This study addressed the pressure required for a maximum zone-centre phonon frequency without LO shift of 406.4 cm⁻¹ in ScAl3 (Cu3Au type), within 5.0 cm⁻¹. The maximum zone-centre phonon frequency without LO shift was calculated with PBEsol using VASP 6.6.1. Only the settings 0, 5, 10, 15 and 20 GPa were available for the calculations.

At 10 GPa, the initial run resulted in 388.5 cm⁻¹. With the value below the target and only one run available, the direction was unknown. A second run at 20 GPa gave 428.1 cm⁻¹. A linear estimate based on the last two runs gave about 14.5 GPa, and the next calculation was made at the nearest setting, 15 GPa. It gave 409.3 cm⁻¹. The target of 406.4 cm⁻¹ was thus met within the tolerance, and no further runs were made.

All runs described above are listed below in the order in which they were carried out.

```
pressure (GPa)  max. phonon at Γ, no LO shift (cm⁻¹)
10                                             388.5
20                                             428.1
15                                             409.3
```